Our question is which of 9 crystals that contain phosphorus has a band gap equal to 3.320 eV, within a tolerance of 0.070 eV. We answer it by calculating one candidate at a time, with PBE0@PBE in GPAW. The geometry of each crystal was fixed in advance by a relaxation with r2SCAN.

To guide the search we use the mean atomic mass, which is known for each candidate and shown in the following table.

| candidate | structure | mean atomic mass (u) |
|---|---|---|
| AlP | wurtzite | 28.98 |
| AlIn5As4P2 | Pmm2 | 80.23 |
| BP | wurtzite | 20.89 |
| KPO3 | R3m | 23.61 |
| GaP | wurtzite | 50.35 |
| AlIn5P6 | Pmm2 | 65.58 |
| AlIn2P3 | P3m1 | 58.26 |
| Al2SbP | R3m | 51.67 |
| AlIn3SbAsP2 | Cm | 78.76 |

It helps to know a trend seen in earlier results for crystals that contain phosphorus: a higher mean atomic mass usually comes with a smaller band gap. We rely on this trend when picking candidates.

To begin with, we calculate Al2SbP and find a band gap of 1.752 eV. The result lies below the target. We therefore turn to KPO3, which has a lower mean atomic mass of 23.61 u, and obtain 5.888 eV. The result exceeds the target. Following the rule of thumb, we move to a higher mean atomic mass and calculate GaP, whose mean atomic mass is 50.35 u. The result is 2.856 eV. Because this is too low, the next run is for AlP, a crystal with a lower mean atomic mass (28.98 u). It yields 3.329 eV. This completes the search: AlP reaches 3.329 eV, which meets the target. It took four runs in all.